### Finding a target mean nearest-neighbour distance for Ti2NbWO8 (Pm) by varying the biaxial strain in the (100) plane

Here we search for the biaxial strain in the (100) plane that gives Ti2NbWO8 (Pm) a mean nearest-neighbour distance of 1.9595 Å, with a tolerance of 0.0008 Å, by running PBEsol calculations in VASP. Runs are available at 0, +1.2, +2.4 and +3.6 % and at no other settings.

A first calculation at 0 % yields 1.9534 Å.

A value that is too low can be corrected with some basic physics: stretching a crystal usually moves its atoms apart. So we move to +2.4 %. This gives 1.9650 Å.

From a linear estimate through the last two runs we get about +1.3 %, so we run at the nearest available setting, +1.2 %. It gives 1.9590 Å.

We are now close enough to the target of 1.9595 Å, and the search is complete after three runs.